### Searching crystals of space group Cm for a given volume per atom

Which of these 15 crystals of space group Cm reaches a volume per atom of 13.6 Å³, within 0.7 Å³? We find out by running PBEsol in VASP on one candidate after another. For each candidate we already know the mean atomic mass, shown in the table below.

| candidate | mean atomic mass (u) |
|---|---|
| Ge2Sn2Te3Se | 106 |
| Zr3NbMo2N6 | 54 |
| Sc3Al5N8 | 24 |
| Mn2CuSbSe4 | 76 |
| MgZnTe2 | 86 |
| Si3Ge2Pb3C4 | 75 |
| TaNbO3 | 64 |
| InB5As6 | 52 |
| In2CdSnAsP3 | 79 |
| Al2B3AsN4 | 22 |
| Fe3CoPt3 | 116 |
| Zn2SnO3 | 50 |
| Ga4AsN3 | 49 |
| Ga3In4Sb4As3 | 99 |
| TiAlIn2SbAs3 | 81 |

Earlier results for crystals of space group Cm show that those with a higher mean atomic mass mostly have a larger volume per atom. We use this to guide the choice.

The first candidate is Mn2CuSbSe4, and its volume per atom comes out as 23.2 Å³.

The value is too high. Going to a lower mean atomic mass, the next candidate is Ga4AsN3 at 49 u, giving 13.8 Å³.

That is within the tolerance, so the search is over.